**Fe2Ni (CdI2 type): finding the thickness of a film with (0001) faces that gives a chosen mean nearest-neighbour distance**

At what thickness of a film with (0001) faces does the mean nearest-neighbour distance of Fe2Ni (CdI2 type) reach 2.402 Å, within 0.001 Å? Calculations with MEAM in LAMMPS 22 Jul 2025 answer this question. Only the settings 4.8, 7.2, 9.7 and 12.1 Å can be computed.

Starting at 4.8 Å, we obtain 2.393 Å.

With the first run at the edge of the range and its value too low, one side of the range is closed. The next run is at 9.7 Å. Its value is 2.402 Å. The tolerance is satisfied. The search therefore ends.